This section describes a search among 12 crystals that contain aluminium for a minimum direct gap of 3.12 eV, with a tolerance of 0.10 eV. Calculations are performed with PBE in GPAW, one candidate at a time.

Values of mean nearest-neighbour distance from earlier calculations are given for each candidate in the following table.

| candidate | mean nearest-neighbour distance (Å) |
|---|---|
| LaAlS3 (I-4m2) | 2.5341 |
| TaAlO4 (P-4m2) | 1.9221 |
| Al2CS (R3m) | 2.0467 |
| Al2InAs3 (I-4m2) | 2.5200 |
| Al4N3F3 (C2) | 1.8860 |
| BaAlGeH (P3m1) | 2.1685 |
| Al2HgS4 (I-4) | 2.3243 |
| Al2SiO5 (C2/c) | 1.8038 |
| Y3AlN4 (P-43m) | 2.0957 |
| Al2GaN3 (I-4m2) | 1.9233 |
| AlB3P2N2 (P3m1) | 1.7422 |
| YAlO3 (R3m) | 1.9542 |

Among crystals that contain aluminium, earlier results show that the minimum direct gap is mostly smaller where the mean nearest-neighbour distance is larger. The candidates are chosen with this in mind.

The search starts with Al2SiO5, which gives 5.44 eV. A larger mean nearest-neighbour distance is sought in the next candidate because the last result lies above the target. This leads to BaAlGeH, with 2.1685 Å, which gives 1.16 eV. A linear estimate from the last two results places the target near a mean nearest-neighbour distance of 2.0015 Å. The closest remaining candidate is Al2CS, at 2.0467 Å, which yields 1.82 eV. A smaller mean nearest-neighbour distance is sought in the next candidate because the last result lies below the target. This leads to Al4N3F3, with 1.8860 Å, which gives 3.06 eV. This is within the tolerance around the target of 3.12 eV, so this crystal is the one sought. The search is ended after four runs.